The search asks which of 11 crystals with the rock-salt structure has a band gap of 2.660 eV, within 0.200 eV. The band gap is calculated with r2SCANh in VASP 6.6.1, one candidate at a time. Structural relaxation was done in a separate, earlier step with PBEsol, and the values here were computed on the resulting structures. The known mean atomic masses of the candidates are given in the table that follows.

```
candidate  mean atomic mass (u)
CdS                          72
LiBr                         43
CdO                          64
SrS                          60
KH                           20
BaSe                        108
SrSe                         83
BaTe                        132
AlN                          20
KCl                          37
BaS                          85
```

Since earlier results for crystals with the rock-salt structure show that those with a higher mean atomic mass mostly have a smaller band gap, the mean atomic mass served as a guide in choosing the next candidate.

The first candidate is LiBr, which gives 6.685 eV. Since the value lies above the target, the search moves to a higher mean atomic mass and takes BaSe (108 u), which yields 2.796 eV. This crystal is therefore the one the search was looking for, found after two runs.